What we set out to find was the pressure that brought the density of ZrTaWN3 (P3m1) to 13.294 g/cm³ within 0.040 g/cm³, using PBEsol calculations in GPAW. Only the settings 0, 5, 10 and 20 GPa are admissible for the calculations.

To begin with we ran at 0 GPa, and the result was 12.923 g/cm³. Since pressure raises the density, and our value was too low, we went to 10 GPa next. It came out at 13.296 g/cm³.

That was within the tolerance, so we stopped there. Interpolating between the runs, we found that exactly 13.294 g/cm³ would have been reached at about 9.95 GPa.